I wanted to find the pressure at which NaLaTi2O6 (I-42m) has a volume per atom of 10.946 Å³ (tolerance 0.020 Å³), so I ran VASP with PBEsol at several settings. Of all the settings, only 0, 2, 4 and 8 GPa are open to me for runs.

The first calculation was at 4 GPa. It came out at 11.151 Å³.

The value so far was too high. Since pressure lowers the volume per atom, I knew which side to go to, and the next run at 8 GPa gave 10.934 Å³.

This meets the target of 10.946 Å³ within the tolerance, and I ended the search after two runs.

From an interpolation between the runs, I'd put the point of exactly 10.946 Å³ at roughly 7.78 GPa.